At which biaxial strain in the (001) plane does the density of Sr3Mo2O7 (I4/mmm) come to 6.09 g/cm³, within 0.01 g/cm³? Calculations with PET-OMAD-S in UPET answer this. The available settings are limited to -2, -1, 0, +1 and +2 %, and no runs are possible between or beyond them.

Starting at 0 %, the calculation gives 5.94 g/cm³.

With the result too low, the choice of the next setting follows from the fact that stretching a crystal usually lowers its density. Running -2 % gives 6.09 g/cm³. That result is close enough to 6.09 g/cm³, and the search stops.